Results of the mean nearest-neighbour distance search over crystals of space group Imm2

Here is the search for a mean nearest-neighbour distance of 2.5294 Å, within 0.0300 Å, among 10 crystals of space group Imm2. Each candidate was calculated in turn with SevenNet-l3i5+D3(BJ) in SevenNet 0.13.0. Here are the known values of the mean atomic mass for all the candidates.

```
candidate  mean atomic mass (u)
TaNbP2                       84
AlInCu2O4                    42
YScAlN3                      34
SrCaSn2O6                    46
GaIn2N3                      57
Ge3Sn3N8                     49
YScAl3N5                     28
Sc2CO5                       23
In7As3P3N                    81
ZrSiGe2O8                    33
```

Among crystals of space group Imm2, a higher mean atomic mass has mostly gone with a larger mean nearest-neighbour distance in earlier results. That steered which candidate I picked next. The first candidate was SrCaSn2O6, and its mean nearest-neighbour distance came out as 2.1375 Å. That is too low, so the next candidate needed a higher mean atomic mass: In7As3P3N, with 81 u. It gave 2.5067 Å. That matches the target of 2.5294 Å, so the search among the crystals ended here after two runs.